## Which of the crystals that contain magnesium has the wanted effective electron mass

The target is an effective electron mass of 0.12 mₑ, within 0.01 mₑ. There are 13 crystals that contain magnesium to choose from. Candidates are calculated one by one, using PBE in VASP 6.6.1.

For each candidate, the band gap has already been calculated. The values are collected below.

| candidate | structure | band gap (eV) |
|---|---|---|
| Mg9Zn2CdO12 | C2/m | 2.8 |
| MgZnCd2O4 | P3m1 | 0.4 |
| Mg2PbSeS2 | P3m1 | 1.6 |
| SrMgHfTiO6 | Pmmm | 2.0 |
| Mg2TaAlO6 | P4/mmm | 1.7 |
| MgGeN2 | P2_1/c | 2.3 |
| MgZn4Se4S | R3m | 1.4 |
| Mg4SnTeSe4 | R3m | 0.5 |
| MgNb2Pb3O9 | P-3m1 | 2.6 |
| Mg4Al6SO12 | I-43m | 4.1 |
| Mg2Zn3O5 | I-4m2 | 1.5 |
| CaMgZnN2 | P2/c | 1.3 |
| MgGeO3 | R32 | 2.7 |

The choice is guided by earlier results. In crystals that contain magnesium, the band gap and the effective electron mass mostly rise together. A larger band gap points to a larger effective electron mass.

The search begins with MgGeO3. The effective electron mass is 0.29 mₑ. Too high. The next candidate needs a smaller band gap. That is Mg2Zn3O5, at 1.5 eV. Its result is 0.24 mₑ. That is too high. So the next crystal should have a smaller band gap. The choice is Mg4SnTeSe4, with a band gap of 0.5 eV. It gives 0.26 mₑ. The result for Mg4SnTeSe4 moved away from the target. This goes against the rule of thumb. So the band gap is not all that counts. The search goes on. As the result exceeds the target, the search moves to a smaller band gap. The next candidate, MgZnCd2O4 (0.4 eV), yields 0.11 mₑ. The value lies within the tolerance. The crystal we wanted has been found.